Search among crystals that contain lead for a set minimum direct gap

Using VASP 6.6.1 with G0W0@PBE, candidates among 11 crystals that contain lead are calculated one by one until one has a minimum direct gap of 0.71 eV, within 0.05 eV. The crystal structures were relaxed beforehand with rev-vdW-DF2. Known mean atomic masses of the candidates:

| candidate | structure | mean atomic mass (u) |
|---|---|---|
| HgPbS2 | R3m | 117.98 |
| GePbPBr | Pmn2_1 | 97.68 |
| PbSe | rock salt | 143.09 |
| PbSe | Cmcm | 143.09 |
| SnPbTeS | Pmn2_1 | 121.39 |
| PbO | P4/nmm | 111.60 |
| SnPbO2 | Cmc2_1 | 89.48 |
| GePbO2 | Cmc2_1 | 77.96 |
| Pb2Bi2Se5 | P-3m1 | 136.36 |
| SnPbTeSe | Pmn2_1 | 133.12 |
| PbS | Cmcm | 119.63 |

Choice of candidate uses a trend from earlier results: among crystals that contain lead, those with a higher mean atomic mass mostly have a smaller minimum direct gap.

Beginning with SnPbTeS gives 0.84 eV. Since the value is too high, a crystal with a higher mean atomic mass is chosen next. This is SnPbTeSe, with 133.12 u, and it gives 0.97 eV. The result for SnPbTeSe moved away from the target, against the rule of thumb. So the mean atomic mass is not all that counts. Since the value is too high, a crystal with a higher mean atomic mass is chosen next. This is PbSe (rock salt), with 143.09 u, and it gives 0.71 eV. Close enough to 0.71 eV, so this crystal is the answer. Stopped after three runs.